### Matching a target shear modulus within crystals that contain copper

The task is to find, among 13 crystals that contain copper, one with a shear modulus of 39.51 GPa within 2.00 GPa. Each candidate is calculated in turn with EAM in LAMMPS 22 Jul 2025.

Earlier calculations give the following values of mean nearest-neighbour distance for the candidates.

```
candidate          mean nearest-neighbour distance (Å)
Co2NiCu2 (Immm)                                  2.503
Co2Ni2Cu (Immm)                                  2.489
Ni3CuAg2 (P3m1)                                  2.594
Co2Ni3Cu (C2/m)                                  2.492
CoNiCuPt (P4mm)                                  2.521
Fe5Cu3 (I4/mmm)                                  2.555
Co2Ni2CuPd (P3m1)                                2.510
Co2CuPt (P2/m)                                   2.554
ZrTaCu2 (P4mm)                                   2.683
CuPt7 (Fm-3m)                                    2.736
CuAg6Pt7 (Amm2)                                  2.713
Co3NiCu2 (C2/m)                                  2.505
Ti3Cu7Mo3 (R3m)                                  2.557
```

For crystals that contain copper, earlier results suggest that a larger mean nearest-neighbour distance mostly comes with a lower shear modulus. The candidates are picked with this in mind.

1. The search begins with Co2Ni2Cu, which gives 71.98 GPa.
2. That is too high, so a crystal with a larger mean nearest-neighbour distance comes next: ZrTaCu2, with a mean nearest-neighbour distance of 2.683 Å. It gives 40.13 GPa.

Since this result meets the target within the tolerance, this crystal is the answer.